To find where the minimum direct gap of AlCuO2 (P6_3/mmc) equals 2.537 eV within 0.005 eV, we vary the strain along [0001] under uniaxial stress and calculate each setting with PBEsol in GPAW. We compute this quantity only at -4.5, -3, -1.5 and 0 %.

The search begins at -3 %, which yields 2.550 eV. Being too high, this result needs a second run to indicate the direction. At -4.5 %, we obtain 2.587 eV. The last step goes the wrong way, so we move to -1.5 %, on the other side, which gives 2.527 eV. The results for -3 % and -1.5 % enclose the target of 2.537 eV, but the available settings do not allow a closer approach. The nearest result comes from -1.5 % and equals 2.527 eV. Linear interpolation gives an estimate of about -2.2 % for the target.